Calculations with MACE-MPA-0+D3(BJ) in MACE were made for one candidate after another, to find among 11 iron-doped crystals one with a change in volume per atom of −0.656 % within 0.050 %.

Earlier calculations had already given the distance to the site's neighbours of every candidate. These values were as follows.

```
candidate    crystal structure                                                                defect  mean distance to neighbours (Å)
Ga8Te2Se3S3               P3m1                                            Fe-doped, cell of 48 atoms                            2.496
MoSeS                    P-3m1                                            Fe-doped, cell of 36 atoms                            2.307
WMo2S6                      Cm                                            Fe-doped, cell of 27 atoms                            2.277
IrSi                     P2_13                                            Fe-doped, cell of 32 atoms                            2.631
Al4C3                     R-3m                                            Fe-doped, cell of 49 atoms                            1.874
Ga3AlAs4                    Pm                                            Fe-doped, cell of 32 atoms                            2.379
Ga4Se3S                   P3m1  Fe-doped, −2.4% biaxial strain in the (0001) plane, cell of 32 atoms                            2.376
ZnSiO3                     R32                                            Fe-doped, cell of 40 atoms                            2.003
Ga3Te2Se                  C2/m                                            Fe-doped, cell of 36 atoms                            2.485
W4Se7S                    P3m1                                            Fe-doped, cell of 36 atoms                            2.418
MoS2                  P6_3/mmc    Fe-doped, +1% biaxial strain in the (0001) plane, cell of 24 atoms                            2.293
```

Since earlier results for iron-doped crystals had mostly paired a larger distance to the site's neighbours with a smaller change in volume per atom, this relation was used to pick the next candidate.

The first candidate, Fe-doped Al4C3, gave a change in volume per atom of −0.246 %. This was too high, so a crystal with a larger distance to the site's neighbours came next: Fe-doped ZnSiO3, with 2.003 Å. It gave 2.116 %. Fe-doped ZnSiO3 did not follow the expected trend. Its result lay further from the target, showing that more than the distance to the site's neighbours mattered, and the search continued from there. A result that high called for a larger distance to the site's neighbours. The next candidate, Fe-doped Ga8Te2Se3S3, with a distance to the site's neighbours of 2.496 Å, gave −0.689 %. With this result, the crystal that had been sought was found after three runs.